The goal is a strain normal to the plane of 1.53 % for CdCl2 (R-3m), within 0.20 %. We vary the biaxial strain in the (0001) plane and calculate with r2SCAN+D3(BJ) in VASP. Calculations are available only at -1.5, -0.75, +0.75 and +1.5 %.

Run one uses −0.75 % and gives 0.75 %. The value so far is too low. Since a crystal that is stretched in a plane usually gets thinner across it, the next run uses −1.5 %. It gives 1.53 %. It matches the target of 1.53 % within the tolerance. No further runs are needed.